The band gap of GeSnO4 (Cmmm) is to be brought to 0.757 eV, within 0.010 eV, by choosing the strain along [010] under uniaxial stress. Calculations use LDA (VWN) in FLEUR. The crystal structures had been relaxed beforehand with a different method, PBEsol. Only the settings -3, -1.5, 0, +1.5 and +3 % are available for calculation.

Starting at 0 %, the result is 0.885 eV. This is above the target. Since one run gives no direction, a second is made at -1.5 %. The result is 0.957 eV. Drawing a straight line through the last two runs gives about +2.7 %. At +3 %, the nearest available setting, the result is 0.750 eV. This result matches the target of 0.757 eV within the tolerance. The search ends here, after three runs.

The table below lists all runs described above in the order in which they were made.

```
strain (%)  band gap (eV)
0                   0.885
-1.5                0.957
3                   0.750
```